To pin down the pressure at which ZrHf3O8 (Cmmm) had a lattice parameter c of 3.5661 Å, within 0.0020 Å, a series of PBE runs was made in VASP. Only a fixed set of settings was available for the simulations: 0, 2.5, 5 and 7.5 GPa.

The initial run was made at 0 GPa and gave 3.5947 Å. With the current value too high, the search drew on a basic fact: pressure usually shortens the lattice parameters. Following it, the next run was made at 5 GPa and gave 3.5716 Å.

The change was in the right direction but too small, so 7.5 GPa was tried next and gave 3.5607 Å. No setting hit the mark. The neighbours 5 GPa and 7.5 GPa bracketed 3.5661 Å, yet both missed by more than the tolerance allowed. Of the two, 7.5 GPa came closest, with 3.5607 Å, and a straight line through both results crossed the target near 6.3 GPa.